Among 9 crystals of space group C222_1, one with a bulk modulus of 75.2 GPa (tolerance 4.0 GPa) is wanted. Candidates are calculated singly with PET-OMAD-S in UPET. Earlier calculations give the following values of mean nearest-neighbour distance for the candidates.

\begin{tabular}{lr}
\hline
candidate & mean nearest-neighbour distance (Å) \\
\hline
Si3GeC2 & 1.99 \\
TiTaSiC3 & 1.96 \\
AlGa2In2Sb5 & 2.69 \\
Zn5TeSeS3 & 2.38 \\
AlGa2In2N5 & 1.99 \\
Si4GeSn & 2.42 \\
MgZnCdS3 & 2.40 \\
Si4GeC & 2.08 \\
Ga2CuPSeS & 2.31 \\
\hline
\end{tabular}

Earlier results for crystals of space group C222_1 show that those with a larger mean nearest-neighbour distance mostly have a lower bulk modulus. This guides the choice of the next candidate.

We start with MgZnCdS3. Its bulk modulus comes out as 63.1 GPa.

The value falls short. Ga2CuPSeS, with a smaller mean nearest-neighbour distance of 2.31 Å, is tried next and gives 76.6 GPa.

It is the crystal that was looked for, found after two runs.